Calculations with MACE-MPA-0+D3(BJ) in MACE 0.3.16 are used to search 10 crystals of space group Cm. The target is a minimum optical phonon frequency of 52.0 cm⁻¹, with a tolerance of 5.0 cm⁻¹. One candidate is calculated at a time. Below, the candidates appear with their known mean atomic mass.

| candidate | mean atomic mass (u) |
|---|---|
| Al6GaP7 | 32.03 |
| ScAlO3 | 23.99 |
| WMo2Se6 | 94.40 |
| ZrHf3Se2S6 | 81.42 |
| Mo3SeS5 | 58.57 |
| GeSnSb4Te8 | 121.37 |
| Mo3Te2Se3S | 90.22 |
| LuGa3O6 | 48.01 |
| Lu4S5O | 87.62 |
| Bi2I3Br3 | 129.80 |

We draw on earlier results for crystals of space group Cm. In these, a higher mean atomic mass usually comes with a lower minimum optical phonon frequency. The search is guided accordingly. The first candidate is Mo3Te2Se3S. Its minimum optical phonon frequency comes out as 70.4 cm⁻¹. The result lies above the target. We therefore turn to a crystal with a higher mean atomic mass: WMo2Se6, at 94.40 u. Its value is 68.0 cm⁻¹. This is too high. The next candidate should have a higher mean atomic mass. We take GeSnSb4Te8, with a mean atomic mass of 121.37 u. It gives 40.3 cm⁻¹. This search closes without a result after three runs. Its guiding rule and the values found so far point to a mean atomic mass above 94.40 u and below 121.37 u. No candidate left untried lies in that window. The best approach was 40.3 cm⁻¹, for GeSnSb4Te8.